We look for a crystal with a density of states near the Fermi level of 0.46 states/eV per atom, give or take 0.03 states/eV per atom, among 11 crystals that contain hafnium. The calculations use PBEsol+SOC in VASP and are done for one candidate at a time. The crystal structures used here had been relaxed beforehand with PBEsol. The following table gives the known mean atomic mass of each candidate.

| candidate | structure | mean atomic mass (u) |
|---|---|---|
| Zr2HfC3 | P-3m1 | 66.16 |
| ZrHfAlN3 | I4mm | 56.45 |
| ZrHfTiN3 | I4mm | 59.93 |
| ZrHfSiN3 | I4mm | 56.64 |
| CsHfSb | P4/nmm | 144.39 |
| HfMo2 | cubic Laves | 123.46 |
| HfGeSnC | P3m1 | 95.46 |
| HfW2 | cubic Laves | 182.06 |
| ZrHfN2 | P6_3/mmc | 74.43 |
| HfB2 | P6/mmm | 66.70 |
| HfFe2 | cubic Laves | 96.73 |

Among crystals that contain hafnium, a higher mean atomic mass mostly goes with a higher density of states near the Fermi level, according to earlier results. This helps us choose the next candidate.

We start with ZrHfTiN3. The calculation gives 0.34 states/eV per atom. The value falls short, which points to a crystal with a higher mean atomic mass. For ZrHfN2 (mean atomic mass 74.43 u) the calculation yields 0.11 states/eV per atom. The result for ZrHfN2 moved away from the target, against the rule of thumb. So the mean atomic mass is not all that counts, and we continue. Since the value is too low, we look for a higher mean atomic mass. HfMo2, at 123.46 u, gives 0.52 states/eV per atom. Too high. We therefore choose HfFe2, whose mean atomic mass is lower (96.73 u), and find 0.85 states/eV per atom. Here the guide fails, since HfFe2 moved away from the target. The mean atomic mass is only part of the story, so we keep searching. Since the value is too high, we look for a lower mean atomic mass. HfGeSnC, at 95.46 u, gives 0.48 states/eV per atom. This crystal meets the requirement, and we stop here after five runs.